At what biaxial strain in the (0001) plane does the density of Hf2TiN3 (P-3m1) come to 10.88 g/cm³, within 0.04 g/cm³? Calculations with PBE in VASP provide the answer. Only a fixed set of settings could be run, namely 0, +1.5, +3 and +4.5 %.

My first calculation was made at 0 % and gave 11.21 g/cm³.

The last result was too high, and because stretching a crystal usually lowers its density, the following run used +3 %. It returned 10.80 g/cm³.

Since the target falls between the values at 0 % and +3 %, the next run was at +1.5 %, between the two. The result was 11.01 g/cm³.

This search found no suitable setting. For the neighbouring settings +1.5 % and +3 %, the results lie on either side of 10.88 g/cm³, each outside the tolerance. I take +3 %, at 10.80 g/cm³, as the closest, and linear interpolation suggests about +2.4 %.